Choosing the pressure at which AlGa6Sb7 (Imm2) attains a required volume per atom

We want the pressure at which AlGa6Sb7 (Imm2) has a volume per atom of 27.241 Å³, within 0.100 Å³. To find it, runs are made with PBEsol in VASP 6.6.1. Calculations can be run only at the following settings: 0, 1.5, 3 and 6 GPa.

A first calculation at 0 GPa yields 28.664 Å³. As things stand the result is too high. We know that pressure lowers the volume per atom, and this points towards 3 GPa. That setting gives 27.241 Å³. That is close enough to the target to count, and the search ends here.